# Worked exercise: finding the strain along [0001] under uniaxial stress that gives MgZnSe2 (P3m1) a chosen density

The density of MgZnSe2 (P3m1) depends on the strain along [0001] under uniaxial stress. We look for the strain along [0001] under uniaxial stress at which it equals 4.22 g/cm³, within 0.01 g/cm³. All runs use PBEsol in VASP 6.6.1. Runs are possible only at the settings 0, +1.5, +3 and +4.5 %.

Start with a run at 0 %. This gives 4.24 g/cm³.

We have a value that is too high. It is known that stretching a crystal usually lowers its density. That points the search toward +1.5 %. With +1.5 % we obtain 4.22 g/cm³.

The tolerance is met. The search took two runs.